The aim of this search is the biaxial strain in the (0001) plane that brings the in-plane stress of InAlSb2 (P3m1) to -0.790 GPa within 0.100 GPa. All runs use PBEsol in VASP 6.6.1. Runs are possible only at -1, -0.5, +0.5 and +1 %, so the answer has to come from these settings.

I started at -1 %, which gives -1.074 GPa.

The value so far was too low. Since more stretching needs more tensile stress, I moved to -0.5 %, on the side this points to, and obtained -0.529 GPa. Neither -1 % nor -0.5 % gives a result within the tolerance, although they are neighbouring settings and the target of -0.790 GPa lies between their results. The nearest I can get is -0.5 %, with -0.529 GPa. By a straight line between the two results, the target would be reached at about -0.74 %.